Worked problem: a target maximum zone-centre phonon frequency without LO shift among crystals of space group P-3m1

From 13 crystals of space group P-3m1, find one with a maximum zone-centre phonon frequency without LO shift of 369.02 cm⁻¹, to within 20.00 cm⁻¹. Candidates are calculated singly with SevenNet-0 in SevenNet. Given data: the mean nearest-neighbour distance of every candidate, taken from earlier calculations.

| candidate | mean nearest-neighbour distance (Å) |
|---|---|
| LuYAl2O6 | 1.941 |
| Ba2GeTe3 | 3.325 |
| Sr2ZrTiS6 | 2.591 |
| Cu5Au3Sn8 | 2.687 |
| Nb2SnO6 | 2.087 |
| Ce2YO3 | 2.453 |
| K2CoNiO4 | 2.190 |
| Na2CoNiO4 | 2.119 |
| Ca2PbBr6 | 3.095 |
| IrRu6 | 2.686 |
| Li2CoNiO4 | 1.985 |
| ZrMoN2 | 2.218 |
| NiAgSn2 | 2.662 |

Earlier results for crystals of space group P-3m1 show that those with a larger mean nearest-neighbour distance mostly have a lower maximum zone-centre phonon frequency without LO shift. This guides the choice of the next candidate.

First comes Ca2PbBr6. Its maximum zone-centre phonon frequency without LO shift is 169.81 cm⁻¹. Too low. Next is Cu5Au3Sn8, chosen for its smaller mean nearest-neighbour distance of 2.687 Å, and it gives 200.05 cm⁻¹. The result lies below the target, so Ce2YO3, whose mean nearest-neighbour distance is smaller at 2.453 Å, is tried. It gives 371.85 cm⁻¹. Here the crystal meets the target of 369.02 cm⁻¹, and no further candidates need checking.